Adjusting pressure to reach a target lattice parameter a in GaAs (zinc blende)

Goal: find the pressure at which the lattice parameter a of GaAs (zinc blende) equals 5.691 Å to within 0.010 Å. Method: GFN1-xTB calculations in tblite 0.8.0. Only the following settings can be used in a run: 0, 2, 4 and 6 GPa.

The first run, at 0 GPa, gives 5.776 Å. At this point the result is too high. It is known that pressure usually shortens the lattice parameters. Applying this, the next setting is 4 GPa, and the run gives 5.657 Å.

A straight line through the last two runs reaches the target at about 2.9 GPa. The nearest available setting is 2 GPa, and it gives 5.710 Å. The search ends without a match. The target of 5.691 Å lies between the results for the neighbouring settings 2 GPa and 4 GPa, but neither result is within the tolerance. The closer of the two is 2 GPa, with 5.710 Å. A straight line between the two results reaches the target at about 2.7 GPa.